With PET-OMat-S in UPET 0.3.1, the elastic constant C11 of 12 crystals that contain cobalt is calculated in turn to find one within 8.0 GPa of 212.8 GPa. Earlier calculations give the volume per atom of each candidate:

<table>
<tr><th>candidate</th><th>structure</th><th>volume per atom (Å³)</th></tr>
<tr><td>Fe3Co2Pd</td><td>P4/mmm</td><td>12.278</td></tr>
<tr><td>AlCo3Pb2</td><td>I4/mmm</td><td>15.881</td></tr>
<tr><td>MnCo6O8</td><td>Fm-3m</td><td>10.417</td></tr>
<tr><td>CoNiCu2</td><td>P3m1</td><td>11.263</td></tr>
<tr><td>CoNi4Si10</td><td>I4/mmm</td><td>13.154</td></tr>
<tr><td>CoCu8</td><td>I4/mmm</td><td>11.689</td></tr>
<tr><td>Mn5Co4Pt</td><td>P4/mmm</td><td>12.345</td></tr>
<tr><td>Co2NiCu3</td><td>P-3m1</td><td>11.335</td></tr>
<tr><td>TiAl2Co</td><td>R3m</td><td>14.667</td></tr>
<tr><td>InTlCo2Cu2</td><td>P-6m2</td><td>15.068</td></tr>
<tr><td>FeCoNi6</td><td>R-3m</td><td>11.017</td></tr>
<tr><td>NbAl2Co8W</td><td>P3m1</td><td>12.041</td></tr>
</table>

The choice is guided by earlier results for crystals that contain cobalt: where the volume per atom is larger, values of elastic constant C11 are mostly lower.

The first result, for MnCo6O8, is 223.8 GPa.

The value is too high, so FeCoNi6 is tried next for its larger volume per atom of 11.017 Å³. It gives 313.6 GPa.

Against the rule of thumb, FeCoNi6 moved the result away from the target. The volume per atom alone does not decide, and the search continues. Since the result is too high, CoNi4Si10 is taken next, with its larger volume per atom of 13.154 Å³. It gives 211.2 GPa.

That meets the target of 212.8 GPa, and the search stops after three runs.